The volume per atom of 13 crystals that contain tantalum is calculated one by one with PBEsol in the unnamed code until one comes to 13.76 Å³ within 0.20 Å³.

For every candidate the mean atomic mass is available beforehand:

| candidate | mean atomic mass (u) |
|---|---|
| Ta3Al2W3 (R32) | 143.5 |
| TiTa (CsCl type) | 114.4 |
| TaAl5Rh4 (P4/mmm) | 72.8 |
| TaPd3Rh5 (Imm2) | 112.8 |
| TaVSi2As2 (P4mm) | 73.0 |
| Ta3NbN2 (P3m1) | 110.6 |
| TaW7 (Cmmm) | 183.5 |
| TiTa3 (Cmmm) | 147.7 |
| HfTa (Cm) | 179.7 |
| Ta2SeS (P-6m2) | 118.2 |
| TaNb2Ge6 (C222) | 89.2 |
| TaAlCuAg (P4mm) | 94.8 |
| Ti3TaC4 (Pm-3m) | 46.6 |

Among crystals that contain tantalum, a higher mean atomic mass has mostly gone with a larger volume per atom in earlier results. The choice of the next candidate relies on this, within crystals that contain tantalum only.

The first candidate is TiTa, with a volume per atom of 16.86 Å³.

The result exceeds the target. Next is Ti3TaC4, whose mean atomic mass is lower at 46.6 u, and it gives 10.19 Å³.

A straight line through the last two results puts the target at a mean atomic mass of about 82.9 u. TaNb2Ge6 comes nearest among those left (89.2 u) and gives 15.85 Å³.

The last two results, joined by a straight line, point to a mean atomic mass of about 73.5 u. Of the remaining crystals, TaVSi2As2 (73.0 u) is nearest, with 14.91 Å³.

This is too high, so a crystal with a lower mean atomic mass is next: TaAl5Rh4, with 72.8 u. It gives 13.76 Å³.

This matches the target of 13.76 Å³ within the tolerance, so the crystal is the one looked for.